**Finding the pressure that gives Nb (bcc) a target Drude plasma energy**

At which pressure does the Drude plasma energy of Nb (bcc) reach 9.96 eV, within 0.03 eV? We answer this with PBEsol calculations in VASP 6.6.1. Our choice is restricted to 0, 3, 6, 9 and 12 GPa, because these are the only settings at which a run can be done.

The first run, at 0 GPa, gives 9.41 eV. With the first run at one end of the range giving too low a value, the search can only continue toward the other end. The next step is 6 GPa, which yields 9.69 eV. A straight line through the last two runs reaches the target at about 11.8 GPa. The nearest setting available is 12 GPa, and it gives 9.97 eV. Since this lies within the tolerance, we stop here.